The basal-plane Drude plasma energy of LaC2 (I4/mmm) as a function of pressure: work so far

We want to find the pressure at which the basal-plane Drude plasma energy of LaC2 (I4/mmm) comes to 5.57 eV, to within 0.02 eV, using PBEsol calculations in VASP 6.6.1. The available settings are 0, 4, 8 and 12 GPa, and any answer must come from this list.

The first run, at 0 GPa, gives 5.42 eV. The first run already used the setting at the end of the range, and its value came out too low. Only settings on one side remain, so the next run used 4 GPa, which gave 5.58 eV. This result is inside the tolerance, so the search is complete. An interpolation between the runs puts the exact value of 5.57 eV at about 3.75 GPa.